## Screening sheets that contain selenium for a given density of states near the Fermi level

Among 10 sheets that contain selenium, which one has a density of states near the Fermi level of 0.295 states/eV per atom, within 0.010 states/eV per atom? PBE+D3(BJ) calculations in VASP 6.6.1 are run for one candidate at a time. The mean nearest-neighbour distance of each candidate is known from earlier calculations. The table lists them.

| candidate | form | mean nearest-neighbour distance (Å) |
|---|---|---|
| TiSeS | 2 layers | 2.47 |
| TiSe2 | parallel, Se over Se | 2.54 |
| Sn3TeSe3S2 | 2 layers | 2.68 |
| In6GeSe4S | single layer | 2.63 |
| Hf2TeSe2S | single layer | 2.63 |
| TiMoSe4 | 3 layers | 2.53 |
| Ta2NiSe5 | 2 layers | 2.47 |
| NiPtSe2 | turned 180°, Se over Se | 2.38 |
| HfW2MoSe4S4 | 2 layers | 2.47 |
| MoSnSe2S2 | single layer | 2.49 |

For sheets that contain selenium, earlier results indicate that the density of states near the Fermi level is mostly lower where the mean nearest-neighbour distance is larger. The search uses this to decide which candidate to try.

1. Starting with Hf2TeSe2S gives a density of states near the Fermi level of 0.197 states/eV per atom.
2. That is too low. So the next candidate has a smaller mean nearest-neighbour distance: TiSe2, with 2.54 Å. It gives 0.290 states/eV per atom.

This crystal meets the target. Done.